## Target mean nearest-neighbour distance within crystals that contain germanium

The question is which of 13 crystals that contain germanium has a mean nearest-neighbour distance of 2.43 Å, within 0.02 Å. The mean nearest-neighbour distance is calculated for one candidate at a time with PBEsol in GPAW. The candidates and their known mean atomic masses are listed below.

\begin{tabular}{lrr}
\hline
candidate & structure & mean atomic mass (u) \\
\hline
NbWMo2Ge8 & Pmmm & 87.5 \\
IrMoGe & P4/nmm & 120.3 \\
WMoGe4 & Cmme & 95.1 \\
GeCN2O & Cc & 25.7 \\
Ta2W2Si5Ge3 & Pm & 90.7 \\
GeBi2S4 & I-4m2 & 88.4 \\
MgGeAsP & R3m & 50.7 \\
SiGe & P-3m1 & 50.4 \\
Nb2MoSi5Ge & Cm & 55.0 \\
Ag2Ge2O3 & R-3m & 58.4 \\
TiNbSiGe & Pmmm & 60.4 \\
BaGeO3 & P6\_3mc & 51.6 \\
Si4Ge7Sn & P3m1 & 61.6 \\
\hline
\end{tabular}

The choice of candidate follows a rule for crystals that contain germanium. In earlier results, a higher mean atomic mass mostly came with a larger mean nearest-neighbour distance.

Candidate one is Ag2Ge2O3. The calculated value is 2.09 Å. The value is too low. The search moves to a higher mean atomic mass. For GeBi2S4, with 88.4 u, the result is 2.72 Å. The target is lower. Hence Si4Ge7Sn is tried, whose mean atomic mass is lower at 61.6 u. Its value is 2.43 Å. The crystal matches the target within the tolerance. No further candidates are needed.